Among 11 crystals of space group Pmm2, we look for a density of 5.1 g/cm³, within 0.2 g/cm³. Calculations with PET-OMAD-S in UPET handle one candidate at a time.

We already know the mean atomic mass of all candidates. Here it is:

```
candidate	mean atomic mass (u)
Nb2AsP	73
AlGa3SbAs3	73
Al7GaAs4P4	43
SiSnC2	43
YInSb2N4	63
CaMgAsBr	55
GaIn3Sb3P	101
KInTeS	78
AlGa5As6	69
TiTa2MoSi4	77
TaNb3Bi4	162
```

Among crystals of space group Pmm2, a higher mean atomic mass usually goes with a higher density. The search uses this as a guide.

Starting with Al7GaAs4P4, we get 3.3 g/cm³.

The result falls short. We turn to a crystal with a higher mean atomic mass: AlGa5As6, at 69 u. Its result is 5.0 g/cm³.

The result falls within the tolerance. This is the crystal the search set out to find.